At which thickness of a film with (010) faces does the minimum direct gap of Zn2CdO3 (Imm2) reach 1.4 eV, within 0.1 eV? We answer this with PBE calculations in CP2K. No setting other than 5.1, 10.2, 15.3 and 20.4 Å can be sampled.

We start at 20.4 Å and obtain 0.5 eV.

The first run used a setting at one end of the available range and gave a value below the target, so only settings on one side remain. The next run, at 10.2 Å, gives 0.8 eV.

The result moved toward the target without reaching it. A run further on, at 5.1 Å, returns 1.3 eV.

The search is complete after three runs, since this value matches the target within the tolerance.